Strain along [010] under uniaxial stress required for a target density in Al3InN4 (Cm)

This record addresses the following question: at which strain along [010] under uniaxial stress does the density of Al3InN4 (Cm) reach 4.46 g/cm³, within 0.01 g/cm³? The answer is determined by calculations with PBEsol in VASP 6.6.1. The search is restricted to the computed settings, namely -3, -1.5, 0, +1.5 and +3 %.

A first calculation at 0 % gives 4.49 g/cm³. As stretching a crystal usually lowers its density, and the value obtained so far was too high, the search continued with +1.5 %. The result was 4.46 g/cm³. With 4.46 g/cm³ at +1.5 %, the target of 4.46 g/cm³ is met. In total, two runs were required.